Screening films that contain cadmium for a target ionisation energy

Which of 10 films that contain cadmium reaches an ionisation energy of 5.064 eV, within 0.030 eV? Candidates are calculated one after another with PBEsol in Quantum ESPRESSO.

The band gap of each candidate is known from earlier calculations and is listed below.

| candidate | crystal structure | film | band gap (eV) |
|---|---|---|---|
| MgCdTe2(11-20) | P3m1 | 4.6 Å | 2.60 |
| Zn3Cd2Te2S3(11-20) | R3m | 8.2 Å | 1.56 |
| CdSiAs2(11-20) | R3m | 8.2 Å | 0.32 |
| Zn3CdHgSe5(100) | Imm2 | 6.2 Å | 1.20 |
| Cd3SeS2(010) | Imm2 | 6.3 Å | 1.49 |
| CdSe(11-20) | wurtzite | 6.5 Å | 1.76 |
| Ga4CdAs4S(11-20) | R3m | 8.0 Å | 1.21 |
| ZnCd3Te4(010) | Cm | 11.3 Å | 1.57 |
| CdHgTeS(11-20) | P3m1 | 6.6 Å | 1.33 |
| HgCdTe2(11-20) | R3m | 6.9 Å | 1.02 |

Earlier results for films that contain cadmium show that those with a larger band gap mostly have a higher ionisation energy. This guides the choice of the next candidate.

Candidate one, Zn3Cd2Te2S3(11-20), yields 5.418 eV. HgCdTe2(11-20) follows, chosen for its smaller band gap of 1.02 eV. Result: 5.045 eV. That meets the target within the tolerance. This crystal is the one sought, and the search ends here.